Which of 14 crystals that contain strontium has a transverse speed of sound of 3.22 km/s, within 0.05 km/s? We calculate the transverse speed of sound candidate by candidate with PBEsol in the unnamed code. For each candidate, the mean nearest-neighbour distance is known from earlier calculations. The table lists these values.

| candidate | structure | mean nearest-neighbour distance (Å) |
|---|---|---|
| Sr5Br8Cl2 | P4/n | 3.03 |
| Ba2SrSi6 | C2/m | 2.67 |
| SrCaTi2O6 | P4/mmm | 2.09 |
| Sr3BPO3 | P6_3/mmc | 2.04 |
| Sr3Si2P4 | C2/c | 2.51 |
| SrAlGaS4 | P4/nbm | 2.39 |
| SrPb3O4 | Pm-3m | 2.58 |
| BaSrO2 | P-3m1 | 2.62 |
| SrRhAs | P6_3/mmc | 2.70 |
| Sr2Cu2SeSF2 | P4mm | 2.42 |
| CsSrI3 | cubic perovskite | 3.43 |
| BaSrCu2S2F2 | P4mm | 2.43 |
| SrCa7 | P-6m2 | 3.87 |
| SrAlGaGe2O8 | P3 | 1.81 |

Among crystals that contain strontium, a larger mean nearest-neighbour distance has mostly gone together with a lower transverse speed of sound in earlier results, and the search makes use of this.

For SrRhAs, the first candidate, we obtain a transverse speed of sound of 2.18 km/s. This is too low, so we take a crystal with a smaller mean nearest-neighbour distance next: Sr3BPO3, whose mean nearest-neighbour distance is 2.04 Å. It gives 3.20 km/s. That is within the tolerance, so the search has found its crystal.